At what pressure does ScInN2 (R-3m) have a volume per atom of 11.2 Å³, within 0.1 Å³? LDA runs in VASP are used to find out. The available settings are 0, 2, 4 and 8 GPa, and nothing in between can be run.

Run one: 0 GPa, giving 11.6 Å³. So far the result is too high, and pressure lowers the volume per atom. That points to 2 GPa, which gives 11.5 Å³. By a linear estimate, the target lies near 8.0 GPa. The next run uses the nearest setting, 8 GPa, and returns 11.2 Å³. This lies within the tolerance. Done in three runs.